The question addressed is which of 10 crystals that contain tungsten reaches a shear modulus of 150 GPa, within 4 GPa. The shear modulus is obtained candidate by candidate from PET-OMat-S calculations in UPET 0.3.1. For each candidate, the formation energy is available from earlier calculations. The values are as follows.

| candidate | formation energy (eV/atom) |
|---|---|
| Co4Ru2WMo (Amm2) | -0.072 |
| TaW2N3 (R32) | -0.566 |
| TaW2Si6 (Fmmm) | -0.345 |
| WMoN2 (Pmm2) | -0.314 |
| Al10WMo (P321) | -0.193 |
| TiAlCoW (Pmmm) | -0.156 |
| TiNi4W (F-43m) | -0.133 |
| PtWSi (Pnma) | -0.282 |
| TaNbWC3 (P3m1) | -0.306 |
| TiRu2W (P4/mmm) | -0.270 |

Among crystals that contain tungsten, a higher formation energy has in earlier results mostly gone with a lower shear modulus, and the selection is guided accordingly.

The first candidate is Al10WMo, with a calculated shear modulus of 101 GPa.

Since the result is too low, the search moves to a lower formation energy. The candidate TaW2Si6, whose formation energy is -0.345 eV/atom, gives 148 GPa.

This result matches the target within the tolerance, so the crystal is the one being looked for. The search required two runs.